Screening crystals of space group Imm2 for a target maximum zone-centre phonon frequency without LO shift

Task: among 8 crystals of space group Imm2, locate one whose maximum zone-centre phonon frequency without LO shift lies within 20.0 cm⁻¹ of 278.4 cm⁻¹. Each candidate gets its own SevenNet-l3i5 calculation in SevenNet.

Below, the table gives each candidate with its bulk modulus from earlier calculations.

```
candidate,bulk modulus (GPa)
ScAlGaN3,214.6
Ti3MoN2,203.0
Ge7Sn3,54.2
SrCaNb2O6,164.2
Si3Ge7,74.5
TiTaNbC3,298.9
ZrSi2Ge2C,75.3
TaSi2C3,175.7
```

The choice follows a trend from earlier results: in crystals of space group Imm2, the bulk modulus and maximum zone-centre phonon frequency without LO shift mostly rise together, so a higher bulk modulus points to a higher maximum zone-centre phonon frequency without LO shift.

TaSi2C3 goes first, with a maximum zone-centre phonon frequency without LO shift of 717.0 cm⁻¹. Too high. We pick Si3Ge7 with a lower bulk modulus of 74.5 GPa and obtain 350.9 cm⁻¹. A straight line through the last two results puts the target at a bulk modulus of about 54.5 GPa. Of the candidates left, Ge7Sn3 comes nearest (54.2 GPa) and gives 224.0 cm⁻¹. The search ends with no match after three runs. Judging by the results and the guiding rule, the wanted bulk modulus lies between 54.2 GPa and 74.5 GPa, but the untried candidates offer nothing there. The best result remains 224.0 cm⁻¹ for Ge7Sn3.